The biaxial strain in the (0001) plane at which the birefringence of AlBO3 (R-3c) reaches -0.062, within 0.003, was determined from PBEsol calculations performed with VASP. Runs can be performed only at the settings -3, -1.5, 0, +1.5 and +3 %, and no intermediate values are accessible.

A first run at 0 % gave -0.082.

The first result is below the target, so a second point at +1.5 % was calculated to find the direction of change. A value of -0.095 was obtained.

A linear estimate based on the last two results places the target near -2.3 %. The closest available setting is -3 %, at which -0.056 was obtained.

With the target between the values obtained at -3 % and 0 %, the setting -1.5 % was tried next, giving -0.069.

The search ends without a suitable setting. The target of -0.062 lies between the results for the neighbouring settings -3 % and -1.5 %, but neither of them is within the tolerance. The closest result, -0.056, is obtained with -3 %. Linear interpolation between the two results places the target at approximately -2.3 %.